The question is at which biaxial strain in the (0001) plane the volume per atom of Ge2SnTe3 (P-3m1) comes to 27.771 Å³, within 0.060 Å³. It is settled by PBEsol calculations run in GPAW. Runs are possible only at -2, -1, 0, +1 and +2 %.

At −2 % the result is 26.717 Å³.
Current result too low, and stretching a crystal usually gives it more volume, so the search moves to −1 %. Result: 26.959 Å³.
By a straight line through the last two points, the target lies at about +2.4 %. The run at +2 %, the closest setting available, gives 27.879 Å³.
The target lies between the results at −1 % and +2 %, so the next run is at +1 %, between them. It gives 27.574 Å³.
Search ends without a match. 27.771 Å³ lies between the results of the neighbours +1 % and +2 %, yet both miss the tolerance. +2 % comes closest at 27.879 Å³, and linear interpolation puts the target near +1.6 %.